This study searches for the strain along [1-100] under uniaxial stress that brings the transverse strain of FeCO3 (R-3c) to 1.25 %, to within 0.10 %, using PBEsol calculations in Quantum ESPRESSO 7.5. Runs can be performed at -3, -1.5, +1.5 and +3 %, and at no settings in between.

Starting from +3 %, the first result is -1.16 %. At this point the result is too low. It is known that a crystal that is stretched in one direction usually shrinks across it. This points the search toward +1.5 %, where the value is -0.60 %.

A linear estimate from the last two results places the target near -3.5 %, so the next run is at -3 %, the closest available setting. It yields 1.22 %. The value is close enough to the target, and the search ends after three runs.